The target is an effective electron mass of 0.15 mₑ, within 0.01 mₑ, and the candidates are 10 crystals of space group Pmm2. Calculations with GLLB-SC in GPAW are run for one candidate after another. The crystal structures used here were relaxed beforehand with PBEsol. Earlier calculations provide the minimum direct gap for every candidate, as shown in the following table.

```
candidate    minimum direct gap (eV)
ZnCdTeSe                         1.4
Ga3InAs2P2                       1.3
Ga8SbAs6P                        0.9
Zn2Cd4Te5Se                      1.4
Mg2Cd4Te5Se                      2.1
BeCd2HgS4                        2.1
ZnCdSeS                          2.0
BeCd2HgTe4                       1.3
BeCd2HgSe4                       1.3
Mg3ZnSeS3                        4.8
```

Previous results for crystals of space group Pmm2 point to a common trend, in which candidates with a larger minimum direct gap mostly have a larger effective electron mass. This trend is used to pick the next candidate.

The first candidate is BeCd2HgSe4, with a calculated effective electron mass of 0.11 mₑ. The last result falls short of the target, so ZnCdSeS is calculated next, with a larger minimum direct gap of 2.0 eV. It gives 0.14 mₑ. This value matches 0.15 mₑ within the tolerance, so this crystal is the one that was looked for.